# Search for a target refractive index among crystals of three elements

The question considered is which of 11 crystals of three elements reaches a refractive index of 3.097, with a tolerance of 0.050. The refractive index is computed candidate by candidate, with PBEsol in VASP 6.6.1.

The table below lists, for each candidate, the band gap obtained in earlier calculations.

```
candidate     structure  band gap (eV)
InB3N4            P-43m          3.362
Be2CdN2           P-3m1          1.306
ScInN2         I4_1/amd          1.528
Cs3KCl4           Pm-3m          4.685
Mg4AsCl5          P-62m          2.467
LiZnP      half-Heusler          1.151
ZrTiO4             Pnc2          3.116
Ca3As2O8           R-3m          3.896
Cs3AgO         P6_3/mmc          1.483
CaSeO4           I4_1/a          3.389
NaLi3H4           Pm-3m          3.254
```

Among crystals of three elements, a larger band gap has mostly gone with a lower refractive index in earlier results, and the search uses this as a guide. Calculated first, ZrTiO4 has a refractive index of 2.462. Too low, so the search moves to a smaller band gap. ScInN2, with 1.528 eV, gives 3.089. The search therefore ends with this crystal, having required two runs in total.